The task is to find the pressure that gives MnGa (P4/mmm) a density of 7.732 g/cm³, to within 0.020 g/cm³. The density is calculated with PBE in Quantum ESPRESSO 7.5. Only the settings 0, 3, 6 and 9 GPa can be computed.

We begin at 6 GPa. The result is 8.053 g/cm³. The current value is too high. Since pressure raises the density, the setting should move accordingly. The next run uses 3 GPa. Its value is 7.895 g/cm³. A linear estimate from the last two runs puts the target near −0.1 GPa. We run at 0 GPa, the closest available setting, and obtain 7.721 g/cm³. This lies within the tolerance. The search ends here.